Searching crystals that contain sulfur for a crystal of given band gap

Among 11 crystals that contain sulfur, find one with a band gap of 2.9 eV (tolerance 0.1 eV). Calculations: HSE06 in VASP, one candidate per run. Relaxation was done separately, with PBE. For all candidates the mean atomic mass is known already:

| candidate | mean atomic mass (u) |
|---|---|
| Cd2TeS (P4/mmm) | 96.12 |
| WS3 (P6/mmm) | 70.00 |
| CdSO4 (Pmn2_1) | 34.74 |
| MgHgS2 (R3m) | 72.25 |
| Zn2TeS (R3m) | 72.60 |
| Hg4TeSeS2 (P3m1) | 134.13 |
| Mg2ZnCd3Se5S (P3m1) | 73.18 |
| NaBiS2 (R-3m) | 74.02 |
| Rb3NaLi4S4 (P-43m) | 36.28 |
| Zn4CdS5 (I-4m2) | 53.42 |
| CdS (rock salt) | 72.23 |

Among crystals that contain sulfur, those with a higher mean atomic mass have mostly had a smaller band gap in earlier results. That guides which candidate to try.

The first candidate is Mg2ZnCd3Se5S, with a band gap of 1.9 eV.

Fell short. Next, WS3, whose mean atomic mass is lower at 70.00 u, gives 0.0 eV.

The result of WS3 moved away from the target, so the mean atomic mass is only part of the picture. As the value fell short of the target, CdSO4, whose mean atomic mass is lower at 34.74 u, was calculated next and gave 5.0 eV.

Linear estimate: the target sits at a mean atomic mass near 49.55 u. Of the remaining candidates, Zn4CdS5 (53.42 u) is closest, giving 2.9 eV.

That is the one, so no further candidates need to be checked.